Calculations with r2SCAN, done in VASP, are used to find the biaxial strain in the (110) plane at which the effective electron mass of ScNbSi2O8 (I-4m2) comes to 1.932 mₑ, within a tolerance of 0.020 mₑ. For reference, the available settings are -3.6, -2.4, -1.2 and 0 %, and no others.

A first run is made at −3.6 %. The result is 1.668 mₑ. Since the first run already used the outermost setting and fell short, only one side of the range is left to try. With −1.2 %, the value comes out at 1.929 mₑ. The value is now close enough to 1.932 mₑ, and the search ends after two runs.